At which biaxial strain in the (0001) plane does the mean nearest-neighbour distance of Pd4SiGe (P-6) come to 2.4844 Å, within 0.0020 Å? I answered this with PBE calculations in VASP. The settings are limited to -2.25, -1.5, -0.75 and 0 %, so any run has to use one of them.

The first run, at 0 %, gave 2.5178 Å. The value so far is too high. Since stretching a crystal usually moves its atoms apart, I moved to −0.75 %, which gave 2.5100 Å. Since the last step helped but fell short, I moved on to −1.5 %, which gave 2.4997 Å. Following a straight line through the last two runs leads to about −2.61 %. The nearest available setting, −2.25 %, gave 2.4855 Å. Since this lies within the tolerance, no further runs were needed. The search took four runs in total.